Which of these 15 point defects in crystals that contain scandium has a gap between filled and empty levels of 0.88 eV, within 0.20 eV? I calculated the gap between filled and empty levels with HSE06 in the unnamed code, one candidate at a time. For each candidate, the change in volume per atom from earlier calculations is as follows.

```
candidate    crystal structure                      defect  change in volume (%)
ScTaO4                    P2/c                      25% Ir                 -0.72
Sc2Ge2O7                  C2/m  Sn-doped, cell of 33 atoms                  2.08
ScZrAgSe4                 Imma  Lu-doped, cell of 28 atoms                  1.08
CuScO2                P6_3/mmc  Se-doped, cell of 32 atoms                  2.10
CaSc2O4                   Cmcm  In-doped, cell of 42 atoms                 -0.91
Sc6TeO12                   R-3   Y-doped, cell of 38 atoms                  1.67
Sc2O3                     C2/m   P-doped, cell of 45 atoms                  2.98
ScZn3AlO6                  R3m  Ga-doped, cell of 44 atoms                  0.62
ScN                  rock salt   Y-doped, cell of 54 atoms                  1.10
Sc2S3                     Fddd   Y-doped, cell of 40 atoms                  1.24
ScNbO4                    P2/c  Ca-doped, cell of 24 atoms                  3.59
BaSc2Se4O12                P-1  Bi-doped, cell of 38 atoms                  1.22
Sc2Se3                     R-3  Hf-doped, cell of 40 atoms                 -0.27
ScV2AgO7                    C2  Mo-doped, cell of 33 atoms                  1.40
ScVO4                 I4_1/amd   S-doped, cell of 36 atoms                  3.59
```

I chose the next candidate using a trend from earlier results for point defects in crystals that contain scandium: where the change in volume per atom is larger, the gap between filled and empty levels is mostly larger as well.

I began with P-doped Sc2O3 and got 1.39 eV.

Too high. I moved to Se-doped CuScO2, whose change in volume per atom is smaller at 2.10 %, and got 3.18 eV.

Se-doped CuScO2 did not follow the rule of thumb and moved away from the target, so change in volume per atom alone does not decide it. The search goes on. Since the result is above the target, I picked Ga-doped ScZn3AlO6, with a smaller change in volume per atom of 0.62 %. Its result is 0.00 eV.

From a linear estimate over the last two runs, the change in volume per atom should be about 1.03 %. The closest remaining candidate is Lu-doped ScZrAgSe4 at 1.08 %, which gives 0.99 eV.

Done: Lu-doped ScZrAgSe4 gives 0.99 eV, which is within tolerance, after four runs in total.